The aim was to find which of 10 crystals of space group Pm has a Young's modulus of 334.4 GPa to within 6.0 GPa. Candidates were calculated one after another with the unnamed plane-wave code at the PBE level.

Values of the volume per atom are available from earlier calculations for all candidates and are collected in the following table.

| candidate | volume per atom (Å³) |
|---|---|
| Si2GeSnO8 | 9.529 |
| Al4SbAsP2 | 23.661 |
| AlInBiAs | 31.117 |
| HfSi4GeN8 | 11.989 |
| AlGa2SbAs2 | 25.661 |
| Ni2PdRuSi2Ge2 | 13.987 |
| In6SbAs5 | 30.706 |
| Al3In3SbAs2P3 | 25.739 |
| Si7Ge | 20.789 |
| Mg2ZnCdSe4 | 26.753 |

Among crystals of space group Pm, a larger volume per atom has been found in earlier results to go mostly with a lower Young's modulus, and the selection was guided accordingly.

1. Initially, AlInBiAs was calculated, and its Young's modulus was found to be 55.7 GPa.
2. A crystal with a smaller volume per atom was required, since the result was too low. For Si2GeSnO8, with 9.529 Å³, the calculation yielded 335.4 GPa.

With this value, the crystal sought was found, and no further candidates were examined.